Screening crystals that contain lanthanum for minimum direct gap

Among 11 crystals that contain lanthanum, the one sought has a minimum direct gap of 2.29 eV, allowing 0.10 eV. Its minimum direct gap is obtained candidate by candidate with r2SCAN+rVV10 in VASP. Relaxed structures served as input, obtained beforehand with r2SCAN. Known values of mean atomic mass for all candidates are listed below.

<table>
<tr><th>candidate</th><th>structure</th><th>mean atomic mass (u)</th></tr>
<tr><td>KLaSn2O6</td><td>I-42m</td><td>51.14</td></tr>
<tr><td>La2ScAlO6</td><td>C2/m</td><td>44.58</td></tr>
<tr><td>LaLuAl2O6</td><td>P4/mmm</td><td>46.38</td></tr>
<tr><td>LaZrNO2</td><td>Imma</td><td>55.23</td></tr>
<tr><td>LaCrS3</td><td>R-3c</td><td>57.42</td></tr>
<tr><td>LaSO</td><td>Cmce</td><td>62.32</td></tr>
<tr><td>La2ScAlO6</td><td>P4/mmm</td><td>44.58</td></tr>
<tr><td>KLaTi2O6</td><td>P4/mmm</td><td>36.97</td></tr>
<tr><td>CsLaSb2O7</td><td>P4/mmm</td><td>57.03</td></tr>
<tr><td>La2ScAl3O9</td><td>P-3m1</td><td>36.51</td></tr>
<tr><td>La2YAl3O9</td><td>P4/mmm</td><td>39.44</td></tr>
</table>

In earlier results for crystals that contain lanthanum, crystals whose mean atomic mass is higher mostly had a smaller minimum direct gap. The search follows this rule within the family.

The first candidate is KLaTi2O6, with a minimum direct gap of 2.51 eV. Too high a value calls for a higher mean atomic mass. The candidate La2YAl3O9, with 39.44 u, is calculated next and gives 4.06 eV. The result for La2YAl3O9 moved away from the target, against the rule of thumb, so the mean atomic mass is not all that counts. Since the result exceeds the target, KLaSn2O6 follows, its mean atomic mass being higher at 51.14 u. The result is 2.41 eV. With the result too high, LaZrNO2 is chosen for its higher mean atomic mass of 55.23 u. It returns 2.28 eV. This crystal matches the target of 2.29 eV and is the one that was looked for. The search ends after four runs.